This section describes a search for the biaxial strain in its plane at which the calculated mean nearest-neighbour distance of PdPtSe2S2 (single layer) equals 2.3178 Å within 0.0009 Å. All runs used AM05 as implemented in SIESTA 5.4.2. Runs are available at -0.8, 0, +0.8 and +1.6 % and at no other settings.

The first run, at 0 %, gives 2.3043 Å. Because stretching a crystal usually moves its atoms apart, a result that is too low points towards +1.6 %. The calculation at that setting gives 2.3173 Å. As this falls within the tolerance, the search stops, having taken two runs in total.